Using VASP 6.6.1 with HSE03, runs at several values of the thickness of a film with (10-10) faces are made until the minimum direct gap of AlAs (wurtzite) is within 0.020 eV of 2.239 eV. The structures used here come from an earlier relaxation with PBE. Runs are available only at the following settings: 3.5, 7, 10.5 and 14 Å.

The first run, at 14 Å, gives 2.162 eV. Since the first value, taken at one end of the available settings, was too low, the remaining candidates all lie on a single side. Next comes 7 Å, and it gives 2.241 eV. That is within the tolerance, so the search ends here.